The question here is at which share of Sb replaced by As the density of Al3GaIn2Sb6 (Cm) comes to 4.70 g/cm³, to within 0.01 g/cm³. Calculations with PBEsol in VASP are used to find it. Only the following settings can be computed: 0, 16.7, 66.7, 83.3 and 100 %.

A first run at 16.7 % gives a value of 4.95 g/cm³. Since the result is too high and one run does not show which way to move, a second run follows at 66.7 %. It yields 4.82 g/cm³. Since the last step went the right way without going far enough, we take 83.3 %, further along. It yields 4.75 g/cm³. If we draw a straight line through the last two results, it meets the target near 95 %. We therefore run at 100 %, the closest available setting, and obtain 4.68 g/cm³. Since the neighbouring settings 83.3 % and 100 % give results on either side of the target of 4.70 g/cm³, and both fall outside the tolerance, the search cannot succeed with the settings available. The nearer result belongs to 100 %, at 4.68 g/cm³. Linear interpolation between the two suggests a setting of about 95 %.